I searched 9 crystals of space group Pm for a band gap of 0.194 eV, allowing 0.020 eV either way, calculating one candidate at a time with PBE in FLEUR. The geometries were relaxed with PBE+D3(BJ) in a separate step before I ran these calculations.

I already had the mean atomic mass of each candidate. The list follows.

| candidate | mean atomic mass (u) |
|---|---|
| Mo4TeSe2S5 | 69.14 |
| ZrHfTeSeS2 | 90.07 |
| ZrHf3Se2S6 | 81.42 |
| Bi2Sb2TeSe3S2 | 109.01 |
| Bi4Sb4Te3Se3S6 | 106.75 |
| Mo4Se3S5 | 65.08 |
| ZrHfS6 | 57.76 |
| Zr2TeSeS2 | 75.52 |
| Mo4Te3S5 | 77.24 |

Earlier results show that, among crystals of space group Pm, a higher mean atomic mass mostly goes with a smaller band gap. This guided which candidate I tried next.

1. The search began with ZrHf3Se2S6, which gave a band gap of 0.557 eV.
2. The result was above the target, so the next run was Bi2Sb2TeSe3S2, with its higher mean atomic mass of 109.01 u. It gave 0.209 eV.

This crystal is the one I was looking for, so the search ends here.